Calculations with GPAW at the PBEsol level are employed to determine the pressure at which the lattice parameter a of B2CS (R3m) equals 2.888 Å within 0.001 Å. In practice this question can only be addressed at 0, 1.5, 3 and 4.5 GPa, since these are the only settings at which runs are possible.

The search begins at 0 GPa, where the result is 2.892 Å. The result so far was too high, and since pressure usually shortens the lattice parameters, the next run used 1.5 GPa, which gave 2.888 Å. The result is therefore close enough to the target, and the search concluded after two runs.